Using SIESTA 5.4.2 with PBE, candidates among 9 crystals of space group P3 are calculated one by one until one has a band gap of 3.5 eV, within 0.1 eV.

Candidates with their known mean atomic mass:

| candidate | mean atomic mass (u) |
|---|---|
| Ta3NbV2N6 | 68.47 |
| TaNbVN3 | 61.14 |
| HfSiGe2O8 | 39.99 |
| SiGe2SnO8 | 35.00 |
| Na3S2O | 24.85 |
| K3S2O | 32.90 |
| SiGe2PbO8 | 42.38 |
| ZrSiGe2O8 | 32.71 |
| ZrTiSi2O8 | 26.94 |

Guide for the choice: in earlier results for crystals of space group P3, a higher mean atomic mass mostly comes with a smaller band gap.

Beginning with TaNbVN3 gives 0.0 eV.

To bring the value up, ZrTiSi2O8 is chosen (mean atomic mass 26.94 u, lower). Result: 4.1 eV.

By a straight-line estimate the target lies at a mean atomic mass of about 31.94 u. Next is ZrSiGe2O8 (32.71 u), the closest left: 3.5 eV.

Match found. The search ends with this crystal.